The aim is to find the pressure at which the effective hole mass of MgPbS2 (P3m1) equals 0.59 mₑ to within 0.01 mₑ. I use PBEsol calculations carried out with GPAW 26.7.0. Only the settings 0, 2, 4 and 8 GPa could be computed, so the answer has to be chosen from among them.

The initial run at 4 GPa gives a value of 0.56 mₑ. Since the result is too low and one run does not indicate the direction, I add a run at 0 GPa, which gives 0.63 mₑ. A straight line through the last two runs reaches the target at about 2.3 GPa. The nearest available setting is 2 GPa, which gives 0.59 mₑ. This is close enough to 0.59 mₑ to meet the tolerance, and I stopped there.